At what strain along [100] under uniaxial stress does ZrHfSi2O8 (I-4m2) have a minimum direct gap of 5.096 eV, within 0.010 eV? This is determined by calculation, using PBE in VASP. For this study, calculations are possible at -2.4, -1.2, 0, +1.2 and +2.4 % and at no other setting.

At 0 % the result is 5.017 eV. That is too low. To establish the direction, a second run at +1.2 % was made, giving 4.945 eV.

A straight line through the last two runs suggests -1.3 %. The nearest setting that can be used is -1.2 %, giving 5.093 eV. That is close enough to the target, and the search stops at this point.